The question is which of the 10 crystals that contain phosphorus reaches a density of 2.2 g/cm³ within 0.2 g/cm³. Each candidate gets its own calculation with PBE in VASP 6.6.1. Known beforehand is the mean atomic mass of every candidate:

```
candidate,mean atomic mass (u)
Al4B3P (P4/mmm),21.4
DyGe3P (P4mm),82.3
ZrP2 (P6/mmm),51.1
PTe (Fd-3m),79.3
Be2P (R3m),16.3
Si7P (P-4m2),28.4
Si5P (F-43m),28.6
Ga4As3P (P-4m2),66.8
Li3Be4P (P6/mmm),11.0
RuReP4 (F-43m),68.5
```

Earlier results for crystals that contain phosphorus show that a higher mean atomic mass mostly goes with a higher density. This guides the choice among the candidates.

The search starts with ZrP2. The result is 5.1 g/cm³.

Since this exceeds the target, the search moves to a lower mean atomic mass. Be2P has 16.3 u and gives 2.1 g/cm³.

This is the crystal that was sought. The search ends.